Using PBE+D3(BJ) in SIESTA, we calculate the minimum direct gap of 8 crystals that contain gallium one at a time until one reaches 0.708 eV, within 0.050 eV.

Earlier calculations provide the volume per atom for each of the candidates, which we collect in the table below.

| candidate | structure | volume per atom (Å³) |
|---|---|---|
| GaAlAs2 | P3m1 | 23.169 |
| GaAlN2 | P3m1 | 11.064 |
| GaAlP2 | P3m1 | 20.517 |
| GaAlSb2 | P3m1 | 29.274 |
| GaCuCl4 | C2/m | 21.299 |
| GaInP2 | P3m1 | 23.271 |
| GaBP2 | P-4m2 | 15.703 |
| GaInAsP | Pmm2 | 24.528 |

To decide which candidate to try, we rely on earlier results for crystals that contain gallium, in which those with a larger volume per atom mostly have a smaller minimum direct gap.

The first candidate is GaCuCl4, whose minimum direct gap comes out at 0.799 eV.

Since the result is above the target, we turn to a crystal with a larger volume per atom, namely GaAlAs2 (23.169 Å³). It gives 0.835 eV.

The result for GaAlAs2 does not follow the expected trend and lies further from the target. So the volume per atom is not all that counts, and the search goes on. Since the result is above the target, we turn to a crystal with a larger volume per atom, namely GaInAsP (24.528 Å³). It gives 0.339 eV.

The linear estimate from the last two results is a volume per atom of roughly 23.517 Å³. Among those left, GaInP2, at 23.271 Å³, is nearest, and its calculation gives 0.713 eV.

GaInP2 meets the target of 0.708 eV with 0.713 eV, after four runs.